### Search over biaxial strain in the (001) plane for the target c-axis Drude plasma energy of Ti2Cd (I4/mmm)

Target: a c-axis Drude plasma energy of 2.89 eV for Ti2Cd (I4/mmm), tolerance 0.01 eV. Variable: biaxial strain in the (001) plane. Calculations: r2SCAN in the unnamed plane-wave code. The set of permitted settings is -0.8, 0, +0.8 and +1.6 %. Runs outside this set are not possible.

The first run, at 0 %, gives 3.02 eV. The result is above the target. A second run at +0.8 % is needed to see which way to go, and it gives 2.92 eV. Correct direction, insufficient step. Next: +1.6 %. Result: 2.89 eV. The target of 2.89 eV is met within tolerance, and the search stops here.